Using PBE in VASP, I search for the biaxial strain in the (001) plane that gives InP (zinc blende) a minimum direct gap of 0.214 eV, with a tolerance of 0.010 eV. The workflow only runs at a fixed set of settings, so I can choose among -2, -1, 0, +1 and +2 % and no other values.

The run at −1 % comes first and gives 0.460 eV.

The value is above the target. With a single run I cannot tell which direction lowers it, so I try 0 % next and get 0.441 eV.

The last step went the right way but not far enough, so I run further on at +1 %. It gives 0.328 eV.

The straight line through the last two results crosses the target at about +2.0 %. At the nearest setting, +2 %, I get 0.219 eV.

The search is complete after four runs, as the result falls within the tolerance.